Candidates are taken from 15 crystals that contain silicon and calculated one by one with the unnamed code at the PBE level, until one has a density within 0.20 g/cm³ of 5.98 g/cm³. Mean atomic mass of the candidates, known in advance:

```
candidate     structure  mean atomic mass (u)
Ni2Pt2Si3Ge        P4mm                  83.1
HfTiSi4            C2/m                  56.4
TiSiO4          P-42_1m                  23.3
FeSiO3             C2/c                  26.4
Ti4Ta2NbVSi8       Cmmm                  57.6
Zr2TaNbSi4         Pmmm                  71.1
Hf3Ti2Ta3Si8       Pmm2                  87.4
GaSi              I-4m2                  48.9
SiGeSn2             R3m                  84.5
VPtRu3Si5          P4mm                  69.0
CoSi2            I4/mmm                  38.4
CoW2Si            F-43m                 113.7
TiTa2NbSi8         C222                  60.6
TiVSi2             Pmmm                  38.7
Ni3PtSi2Ge2          Pm                  71.6
```

Trend used for selection, valid for crystals that contain silicon: a higher mean atomic mass usually goes with a higher density, according to earlier results.

For GaSi, the first candidate, the calculation gives 4.72 g/cm³. The value is too low. TiTa2NbSi8, whose mean atomic mass is higher at 60.6 u, is calculated next and gives 6.90 g/cm³. Linear estimate from the last two results: mean atomic mass ≈ 55.7 u. Nearest remaining candidate: HfTiSi4 (56.4 u), result 6.08 g/cm³. The crystal sought has been found, after three runs.